## Finding the biaxial strain in the (0001) plane that gives Zr2Hf2C3N (R-3m) its desired volume per atom

Calculations with PBEsol, performed in VASP, are used to locate the biaxial strain in the (0001) plane at which Zr2Hf2C3N (R-3m) has a volume per atom of 12.284 Å³, within 0.030 Å³. Within this study, a crystal can be computed at -3.6, -2.4, -1.2 and 0 % only.

A first calculation at -1.2 % yields 12.077 Å³.

It is well established that stretching a crystal usually gives it more volume. As the current result was too low, the setting 0 % was the sensible next choice, and it returned 12.290 Å³.

The result falls within the tolerance, which concludes the search.

Interpolation suggests that the precise value of 12.284 Å³ lies at around -0.03 %.